The question is at which biaxial strain in the (110) plane the volume per atom of Hf3Ge2 (P4/mbm) reaches 17.789 Å³, within 0.040 Å³. We answer it with PBEsol calculations in the unnamed plane-wave code. The settings we can actually compute are -3, -2, -1 and 0 %, and no others.

Run one, at -1 %: 18.086 Å³. So far the result is too high. The physics helps here: stretching a crystal usually gives it more volume. Following that, we run -3 % and obtain 17.657 Å³. A straight line through the last two runs reaches the target at about -2.4 %. The nearest available setting is -2 %, and it gives 17.869 Å³. -3 % and -2 % are neighbouring settings, and the target of 17.789 Å³ lies between their results. Neither result is within the tolerance, though. The closer one is -2 %, at 17.869 Å³. A straight line between the two results reaches 17.789 Å³ at about -2.4 %.